# Adjusting biaxial strain in the (010) plane to reach a chosen in-plane stress in NbV (Cmmm)

The question is at which biaxial strain in the (010) plane the in-plane stress of NbV (Cmmm) comes to 3.2 GPa, within 0.3 GPa. The runs use PBE in VASP. Runs are possible only at -2.4, -1.2, +1.2 and +2.4 %.

The search starts at +1.2 %. The result is 2.3 GPa.

The value so far is too low. Since more stretching needs more tensile stress, the next setting is +2.4 %. It gives 3.7 GPa.

No setting meets the tolerance. The neighbouring settings +1.2 % and +2.4 % give results on either side of 3.2 GPa. Neither is close enough. The closest is +2.4 %, with 3.7 GPa. A straight line between the two results reaches 3.2 GPa at about +2.0 %.